Which of these 11 films with (100) faces that contain phosphorus reaches a minimum direct gap of 1.3 eV within 0.1 eV? Running them in turn with PBEsol in VASP. Earlier calculations give the mean nearest-neighbour distance of each candidate. They are listed below.

| candidate | crystal structure | film | mean nearest-neighbour distance (Å) |
|---|---|---|---|
| Al2Ga2InP5(100) | Imm2 | 3.9 Å | 2.312 |
| GaIn2P3(100) | I-4m2 | 8.1 Å | 2.436 |
| Al5Sb2P3(100) | I-4m2 | 8.1 Å | 2.410 |
| Ga2AsP(100) | P-4m2 | 17.7 Å | 2.381 |
| GaAlP2(100) | Pmn2_1 | 3.8 Å | 2.290 |
| Al3In2P5(100) | Imm2 | 6.0 Å | 2.385 |
| Al2Ga2P3Cl3(100) | C2 | 20.5 Å | 2.350 |
| In5P3N2(100) | Imm2 | 3.9 Å | 2.239 |
| In3SbAsP(100) | Imm2 | 10.9 Å | 2.618 |
| Ga5As2P3(100) | C2 | 8.7 Å | 2.418 |
| Y3P3Se2O10(100) | – | 10 Å, Se at the surface | 1.743 |

Earlier results on films with (100) faces that contain phosphorus: as the mean nearest-neighbour distance rises, the minimum direct gap mostly falls. A larger mean nearest-neighbour distance usually means a smaller minimum direct gap. This guides which candidate to try.

Run 1 is GaAlP2(100). Its minimum direct gap comes out at 2.1 eV.

Over target, so larger mean nearest-neighbour distance next. Candidate In3SbAsP(100), mean nearest-neighbour distance 2.618 Å. Result: 0.5 eV.

Linear estimate for mean nearest-neighbour distance: 2.454 Å. GaIn2P3(100) is closest among those left, with 2.436 Å. Value 1.3 eV.

This crystal is the one we wanted. Search done after three runs.